Target: a film height of 2.84 Å (tolerance 0.01 Å) for CaCl2 (single layer), adjusted through the strain along the line at right angles to a shortest lattice vector under uniaxial stress. Method: PBEsol, Quantum ESPRESSO. Calculations are available only at -3, -1.5, 0, +1.5 and +3 %.

At -1.5 %, the first calculation yields 2.81 Å.

The result lies below the target. A second run at -3 %, needed to establish the direction, gives 2.83 Å.

The result at -3 %, 2.83 Å, lies within the tolerance, so the search ends after two runs.